We want the density of BaSnO3 (cubic perovskite) to be 7.39 g/cm³, give or take 0.01 g/cm³. The setting we change is the biaxial strain in the (111) plane. Each run is a rigid-ion Morse calculation in LAMMPS. Keep the available settings in mind. They are -3, -2, -1 and 0 %, and nothing in between.

At 0 %, the first run gives 7.19 g/cm³. The last value was too low. Since stretching a crystal usually lowers its density, the right move is toward −2 %. The result there is 7.39 g/cm³. At −2 %, the value is 7.39 g/cm³. That meets the target of 7.39 g/cm³. It took two runs.